In this exercise, the electron affinity of 10 films that contain aluminium is calculated candidate by candidate with PBEsol+D3(BJ) in GPAW 26.7.0, until one is found at 3.066 eV within 0.070 eV. All structures entered the calculations in the form obtained from an earlier relaxation with PBE.

We begin from the values of band gap found in earlier calculations, which are given for each candidate in the table.

```
candidate	crystal structure	film	band gap (eV)
AlInAs2(11-20)	R3m	8.4 Å	1.203
AlN(10-10)	wurtzite	10.8 Å	2.630
AlH3(11-20)	R-3c	9.0 Å	1.843
Al2CO(100)	Ima2	7.9 Å	0.234
Al4GaP5(100)	I-4	13.1 Å	0.837
Al2Ga3As3P2(100)	Imm2	6.0 Å	0.373
Al2BN3(100)	Cmc2_1	13.4 Å	2.987
AlIn2As2P(010)	Cm	4.2 Å	1.825
GaAlN2(11-20)	P3m1	6.3 Å	2.195
Al3Ga2As3P2(100)	Imm2	8.0 Å	1.167
```

Since earlier results for films that contain aluminium show that a larger band gap mostly accompanies a smaller electron affinity, we let the band gap guide the choice. The first candidate is Al2BN3(100). Its electron affinity comes out as 1.995 eV. The result falls short of the target. We therefore turn to AlH3(11-20), whose band gap is smaller at 1.843 eV, and obtain 4.653 eV. A linear estimate from the last two results places the target near a band gap of 2.526 eV. The closest remaining candidate is AlN(10-10), with 2.630 eV. It yields 3.059 eV. The value is within the tolerance of the target, and this crystal is the one sought.